Searching crystals that contain nitrogen for a target mean nearest-neighbour distance

Here the question is which of 12 crystals that contain nitrogen gives a mean nearest-neighbour distance of 2.123 Å. A deviation of 0.010 Å is allowed. The mean nearest-neighbour distance is calculated candidate by candidate, using PET-MAD-S 1.6 in UPET.

The table lists the mean atomic mass of each candidate. These values are already known.

\begin{tabular}{lr}
\hline
candidate & mean atomic mass (u) \\
\hline
HfTaW2N4 (Cm) & 97.9 \\
VN (rock salt) & 32.5 \\
ScGa2In3N6 (Cm) & 51.1 \\
GaBiN2 (P4/mmm) & 76.7 \\
TiMoN2 (Pmm2) & 43.0 \\
InN (wurtzite) & 64.4 \\
Ti2VCN2 (C2/m) & 31.1 \\
InBi3N4 (Pm-3m) & 99.7 \\
Ga2AsN (F-43m) & 57.1 \\
SrInN (P4\_2/mmc) & 72.1 \\
HfGeN2 (C2/m) & 69.8 \\
Zn2SiGeN4 (P2\_1) & 35.9 \\
\hline
\end{tabular}

Earlier results for crystals that contain nitrogen show a trend. Those with a higher mean atomic mass mostly have a larger mean nearest-neighbour distance. This guides the choice.

The search begins with GaBiN2. The mean nearest-neighbour distance is 2.374 Å. The value is too high. The next crystal, ScGa2In3N6, has a lower mean atomic mass: 51.1 u. It gives 2.031 Å. Use a straight line through the two latest results. It suggests a mean atomic mass of about 58.0 u. The nearest candidate left is Ga2AsN, at 57.1 u. It gives 2.120 Å. The value lies within the tolerance. The crystal we wanted has been found.